### Matching a target band gap among crystals that contain phosphorus

This search looked for a crystal among 12 crystals that contain phosphorus whose band gap came to 1.63 eV within 0.07 eV, calculating each candidate in turn with SCAN in GPAW. Structural relaxation had been carried out earlier with a different method, PBEsol.

The known values of mean atomic mass for the candidates were:

| candidate | mean atomic mass (u) |
|---|---|
| Ga4AsP3 (P-43m) | 56 |
| Cu3AsP (P-6m2) | 59 |
| GaInAsP (R3m) | 73 |
| Mg3P2 (P-3m1) | 27 |
| Ag6AsP (P4/mmm) | 94 |
| NbGaP (P-62m) | 65 |
| AlGaB2P4 (P-42m) | 30 |
| Al2GaIn3As3P3 (Cm) | 65 |
| Ga2SbAsP2 (Imm2) | 66 |
| Ga3PN2 (P6_3mc) | 45 |
| Al2GaInP4 (Cm) | 45 |
| Al4AsP3 (P3m1) | 34 |

In earlier results for crystals that contain phosphorus, those with a higher mean atomic mass had mostly shown a smaller band gap. The candidates were selected on this basis. First, AlGaB2P4 was calculated, giving 1.01 eV. This was too low, so a crystal with a lower mean atomic mass came next: Mg3P2, with 27 u. It gave 1.59 eV. The result matched the target of 1.63 eV within the tolerance, so this crystal was the one sought.